Task: find the pressure that gave AuSbS2 (P3m1) a lattice parameter a of 4.4353 Å, to within 0.0020 Å. The calculations were done with PBEsol in GPAW 26.7.0. Calculations were limited to the settings 0, 0.5, 1 and 2 GPa.

We began at 0 GPa and obtained 4.4580 Å. At this stage the value was too high. It is known that pressure usually shortens the lattice parameters. The search therefore continued with 1 GPa, and the result was 4.4360 Å. With the result inside the tolerance around the target of 4.4353 Å, the search finished after two runs.